Screening of films with (110) faces for a set ionisation energy

This search looks among 12 films with (110) faces for an ionisation energy of 6.264 eV, within 0.100 eV, calculating one candidate at a time with r2SCAN in the unnamed code. From earlier calculations, the band gap is known for every candidate:

```json
[
  {"candidate": "BeSnAs2(110)", "crystal structure": "I-42d", "film": "7.9 Å", "band gap (eV)": 0.716},
  {"candidate": "NiMoO4(110)", "crystal structure": "Cmcm", "film": "14.1 Å", "band gap (eV)": 1.167},
  {"candidate": "La2SeNF(110)", "crystal structure": "C2/m", "film": "11.4 Å", "band gap (eV)": 2.330},
  {"candidate": "Cs2YAgF6(110)", "crystal structure": "Fm-3m", "film": "6.6 Å", "band gap (eV)": 3.645},
  {"candidate": "BeSnSb2(110)", "crystal structure": "I-42d", "film": "10.7 Å", "band gap (eV)": 0.152},
  {"candidate": "MgZnO2(110)", "crystal structure": "P4/mmm", "film": "12.7 Å", "band gap (eV)": 1.942},
  {"candidate": "V2Cd2O7(110)", "crystal structure": "C2/m", "film": "16.6 Å", "band gap (eV)": 2.983},
  {"candidate": "MgHgTe2(110)", "crystal structure": "I-42d", "film": "9.1 Å", "band gap (eV)": 1.841},
  {"candidate": "GeO2(110)", "crystal structure": "rutile", "film": "9.4 Å", "band gap (eV)": 2.071},
  {"candidate": "BeSe(110)", "crystal structure": "zinc blende", "film": "20.1 Å", "band gap (eV)": 2.811},
  {"candidate": "BN(110)", "crystal structure": "zinc blende", "film": "7.6 Å", "band gap (eV)": 3.044},
  {"candidate": "Ca2Ge3O8(110)", "crystal structure": "C2/m", "film": "15.4 Å", "band gap (eV)": 3.749}
]
```

In earlier results for films with (110) faces, crystals with a larger band gap mostly show a higher ionisation energy, and the candidates are chosen accordingly.

1. BN(110) is the first candidate. Its ionisation energy is 6.810 eV.
2. La2SeNF(110) follows, as its band gap of 2.330 eV is smaller and the last result was too high. The result is 4.646 eV.
3. Using a straight line through the last two results, the target band gap is about 2.864 eV. Among the remaining candidates BeSe(110) is closest, at 2.811 eV, and yields 6.203 eV.

The search is complete, since this crystal's result is within the tolerance.